To find the pressure at which the lattice parameter a of Si3Ge (P2_1/m) comes to 6.430 Å (within 0.005 Å), I ran PBE calculations in VASP 6.6.1. Keep in mind that calculations could only be done for 0, 1.5, 3 and 4.5 GPa.

At 1.5 GPa, the first calculation comes out at 6.397 Å. So far the result is too low, and pressure usually shortens the lattice parameters. That points to 0 GPa, and running it gave 6.433 Å. That matches 6.430 Å within tolerance, so the search is done. By interpolation between the runs, the setting for exactly 6.430 Å is near 0.13 GPa.